This record addresses the following question: at which thickness of a film with (11-20) faces does the density of states near the Fermi level of ZrTiNbN3 (P3m1) reach 0.43 states/eV per atom, within 0.01 states/eV per atom? The answer is determined by calculations with PBEsol in SIESTA. Results exist for the settings 4.6, 6.2, 7.7 and 9.3 Å only. Intermediate settings were not computed.

The search begins at 4.6 Å, where the result is 0.60 states/eV per atom.

A value that is too high at the outermost setting leaves only one direction open. This was the outcome of the first run, and the search continued with 7.7 Å, which gave 0.48 states/eV per atom.

The change was in the correct direction but too small, so the search continues to 9.3 Å, which gives 0.43 states/eV per atom.

With this result the target of 0.43 states/eV per atom is met within the tolerance, and the search ends.

The table below summarises the runs described above, listed in the sequence in which they were made.

| thickness (Å) | DOS within 0.2 eV of the Fermi level (states/eV per atom) |
|---|---|
| 4.6 | 0.60 |
| 7.7 | 0.48 |
| 9.3 | 0.43 |